At which biaxial strain in the (111) plane does the volume per atom of LaAlO3 (cubic perovskite) come to 11.48 Å³, within a tolerance of 0.03 Å³? This is established through calculations with PBE using GPAW. The set of permitted settings comprises -2, -1, 0, +1 and +2 % and nothing beyond these.

The starting point is 0 %, which gives 11.14 Å³. It is known that stretching a crystal usually gives it more volume. As the value at this stage is too low, the search proceeds to +1 %, which gives 11.31 Å³. A linear estimate based on the last two results places the target near +2.0 %. The run is therefore made at +2 %, the closest available setting, and yields 11.49 Å³. With this result the target of 11.48 Å³ is met within the tolerance, and the search is complete.